Effect of thickness of a film with (0001) faces on the density of states near the Fermi level of Ti (hcp)

Calculations with MS2 in GPAW locate the thickness of a film with (0001) faces that brings the density of states near the Fermi level of Ti (hcp) to 1.304 states/eV per atom, within 0.040 states/eV per atom. Structures had previously been relaxed with PBEsol. The runs are restricted to 4.6, 9.2, 13.7 and 18.3 Å.

At 9.2 Å the result is 1.559 states/eV per atom. To learn which way lowers the value, which is too high, a second run at 4.6 Å follows, with 1.940 states/eV per atom. The last step went the wrong way, so 18.3 Å, on the other side, is next, giving 1.208 states/eV per atom. The target lies between the results at 9.2 Å and 18.3 Å, so 13.7 Å is tried next, giving 1.317 states/eV per atom. As this lies within the tolerance, no further runs are needed. The search took four runs.

The following table lists all runs in chronological order.

| thickness (Å) | DOS within 0.2 eV of the Fermi level (states/eV per atom) |
|---|---|
| 9.2 | 1.559 |
| 4.6 | 1.940 |
| 18.3 | 1.208 |
| 13.7 | 1.317 |